Consider 14 crystals of four elements. Using WC in Quantum ESPRESSO 7.5, we calculate the band gap candidate by candidate until one reaches 2.546 eV within 0.100 eV. We start from structures that had already been relaxed with r2SCAN. The table below gives the mean atomic mass of each candidate, which is known in advance.

```
candidate    structure  mean atomic mass (u)
Cd3Hg3Te5Se       P3m1                138.00
CaTiPb2O6         P4mm                 59.83
SrSn2PbO6       P4/mmm                 62.82
Ta3NbN4O4           Cm                 62.98
Pb4Te2SeS       P4/mmm                149.38
Si2SnPbC2         Imm2                 67.68
Sr2HfNbO6       P4/mmm                 54.26
BaSrHf2O6       P4/mmm                 67.79
YScSi2O7            C2                 27.46
KLaSiS4         P2_1/m                 47.76
YSc2Al2N5          R3m                 30.28
Zr2TiPtSi4          Pm                 67.22
AlIn3SbP3         Amm2                 73.27
GaTlAg2O4        P-3m1                 69.23
```

For crystals of four elements, earlier results indicate that mean atomic mass and band gap mostly run against each other. A higher mean atomic mass tends to mean a smaller value of band gap, and we let this steer the search.

1. The search opens with YScSi2O7, whose band gap is 4.692 eV.
2. Since the result is too high, we choose AlIn3SbP3, whose mean atomic mass of 73.27 u is higher. The calculation gives 0.166 eV.
3. From a linear estimate through the last two results, the target should lie at a mean atomic mass near 49.18 u. Of the candidates still open, KLaSiS4 at 47.76 u is nearest. It gives 2.561 eV.

We have therefore found the crystal we were looking for, after three runs in total.